# Searching over the biaxial strain in the (0001) plane to reach a target minimum direct gap for YAlO3 (R-3c)

We searched for the biaxial strain in the (0001) plane at which YAlO3 (R-3c) had a minimum direct gap of 5.195 eV, allowing a deviation of 0.010 eV. All runs used PBE in VASP 6.6.1. We restricted ourselves to -2, -1, 0, +1 and +2 %, because no calculations could be carried out at any other setting.

As a starting point we chose 0 %. The result was 5.083 eV. The result was too low. With only one point we could not know which way to go, so a second run at +2 % followed. It gave 4.732 eV.

From the last two points, a straight line gave about -0.6 % for the target. The nearest available setting was -1 %. It gave 5.165 eV. Still short of the target, we kept going in the same direction to -2 %. The result was 5.199 eV. That result fell within the tolerance of the target, and we ended the search after four runs.